Finding the biaxial strain in the (110) plane at which HfN (rock salt) reaches a target mean nearest-neighbour distance

We want to know at which biaxial strain in the (110) plane the mean nearest-neighbour distance of HfN (rock salt) comes to 2.183 Å, allowing 0.004 Å either way. PBE calculations in CP2K will tell us. Keep in mind that runs exist for -3.6, -2.4, -1.2 and 0 % only.

We start at 0 % and get 2.262 Å.
At this point the result is too high, and stretching a crystal usually moves its atoms apart. The search therefore continues with -1.2 %, which yields 2.235 Å.
Fitting a straight line through the last two runs gives about -3.5 % for the target. The next run is therefore at -3.6 %, the nearest available setting, and gives 2.181 Å.
This lies within the tolerance of the target, so no further runs are needed.